Among 16 crystals that contain iodine, we look for one with a band gap of 1.41 eV within 0.20 eV. r2SCAN+D4 calculations in VASP handle one candidate after the other. A prior relaxation with PBEsol provides the crystal structures for these calculations.

We already know the mean atomic mass of every candidate, as the following table shows.

| candidate | structure | mean atomic mass (u) |
|---|---|---|
| La6In8ICl | I4/m | 119.65 |
| La3In4I | I4/mcm | 125.36 |
| Cs2LiGaI6 | P4/mmm | 110.39 |
| RbI | CsCl type | 106.18 |
| Ba2IClF2 | P4mm | 79.17 |
| Ba4ICl3F4 | I4mm | 71.55 |
| Ba4I3ClF4 | I4mm | 86.79 |
| Cs2TeI6 | Fm-3m | 128.31 |
| Li6HS2I | C2 | 23.37 |
| BaIF | P4/nmm | 94.41 |
| Cs2IBrO6 | Cm | 56.86 |
| Cs2LiInI6 | P4/mmm | 114.90 |
| Bi2I2NCl | P-4m2 | 120.20 |
| La2I2NCl | P-4m2 | 96.85 |
| Ca2IN | R-3m | 55.27 |
| CsAuI3 | I4/mmm | 142.12 |

Earlier results for crystals that contain iodine show that those with a higher mean atomic mass mostly have a smaller band gap. This guides the choice among the candidates. CsAuI3 comes first and gives a band gap of 0.46 eV. That is too low, so the next candidate has a lower mean atomic mass: Cs2TeI6, at 128.31 u. It gives 1.44 eV. This is the crystal the search looks for, so the search stops.